Finding the biaxial strain in the (001) plane that gives AlGaIn2O6 (Cm) a chosen band gap

At which biaxial strain in the (001) plane does the band gap of AlGaIn2O6 (Cm) reach 2.013 eV, within 0.010 eV? Calculations with PBEsol in VASP answer this. We are restricted to the settings -0.75, 0, +0.75 and +1.5 %, since these are the only ones for which calculations can be run.

The first run, at -0.75 %, gives 2.086 eV.

The first run used a setting at one end of the available range, and its value came out too high. Only the settings on one side of it therefore remain, and the next is +0.75 %, which gives 1.908 eV.

A straight line through the last two runs reaches the target at about -0.13 %. The nearest setting available is 0 %, which gives 2.013 eV.

The result meets the target of 2.013 eV within the tolerance, which ends the search after three runs.